At which share of In replaced by Al does GaInSb2 (P3m1) have a volume per atom of 30.0 Å³? A deviation of up to 0.2 Å³ is accepted. The search uses MACE-MPA-0 calculations run in MACE 0.3.16. Only the settings 0, 33.3, 66.7 and 100 % are available for runs.

The first run is made at 33.3 %. It gives 31.8 Å³. The value is too high. A single run cannot show the direction. So a second run is made at 66.7 %, giving 30.8 Å³.

Drawing a straight line through the last two runs puts the target at about 93 %. The run is made at 100 %, as close as possible. It gives 29.9 Å³. This matches the target of 30.0 Å³ closely enough. The search ends.